What we want is the biaxial strain in the (100) plane at which NbWS4 (Cm) has a volume per atom of 18.50 Å³, give or take 0.05 Å³. To find it, we run r2SCAN+D3(BJ) calculations in VASP 6.6.1. Before guessing, remember that the setting can only be -1, 0, +1 and +2 %, because those are the runs we are able to do.

First we try +1 %, which gives 18.81 Å³. Here is the reasoning. The value is too high, and stretching a crystal usually gives it more volume. Following that, we pick 0 % and get 18.49 Å³. So we are within the tolerance of the target and can stop here.